Si5Ge2Sn (P3m1): setting the volume per atom by changing the pressure

For Si5Ge2Sn (P3m1), the pressure is changed until the volume per atom is 21.5 Å³, within 0.1 Å³. All runs are done with r2SCAN in GPAW 26.7.0. Only the values 0, 2, 4 and 6 GPa can be sampled in the calculations.

A first run at 0 GPa yields 22.4 Å³. The last value was too high. It is known that pressure lowers the volume per atom. This points to 2 GPa as the next setting. The run gave 21.9 Å³. A straight line through the last two runs reaches the target at about 3.6 GPa. The nearest available setting is 4 GPa, which gives 21.4 Å³. This result lies close enough to the target of 21.5 Å³. The search stops after three runs.